**ZnS (zinc blende): steering its mean nearest-neighbour distance with the biaxial strain in the (110) plane**

Which biaxial strain in the (110) plane brings the mean nearest-neighbour distance of ZnS (zinc blende) to 2.340 Å, give or take 0.002 Å? Runs with PET-MAD-S 1.6 in UPET 0.3.1 settle it. The available runs cover -2, -1, 0, +1 and +2 % and nothing in between.

The search opens at 0 %, where the result is 2.334 Å.

It is known that stretching a crystal usually moves its atoms apart. With the current value too low, the search moves to +1 % and obtains 2.340 Å.

The value meets the target of 2.340 Å within the tolerance. The search is complete after two runs.